The search covers 8 crystals of three elements, with the aim of finding a longitudinal speed of sound of 4.8 km/s (tolerance 0.1 km/s). Candidates were calculated one after another with PET-MAD-S 1.6 in UPET.

Earlier calculations give the following values of the mean nearest-neighbour distance for the candidates.

```
candidate  structure  mean nearest-neighbour distance (Å)
AlAuN2           R3m                                 1.95
V2GaC           R-3m                                 2.19
VMoC2           R-3m                                 2.11
SnPb6Te7        R-3m                                 3.26
Si22SnC         Amm2                                 2.26
YGaN2         P4/mmm                                 2.32
CaHgF4        P4/nmm                                 2.38
Pd4SiGe3          Pm                                 2.48
```

Among crystals of three elements, a larger mean nearest-neighbour distance has mostly gone with a lower longitudinal speed of sound in earlier results, and the selection was made accordingly.

For SnPb6Te7, the first candidate, the calculated longitudinal speed of sound is 2.9 km/s. This is below the target, so a crystal with a smaller mean nearest-neighbour distance was chosen next: Pd4SiGe3, whose mean nearest-neighbour distance is 2.48 Å. It gives 4.7 km/s. This crystal is the one sought, and the search ends after two runs.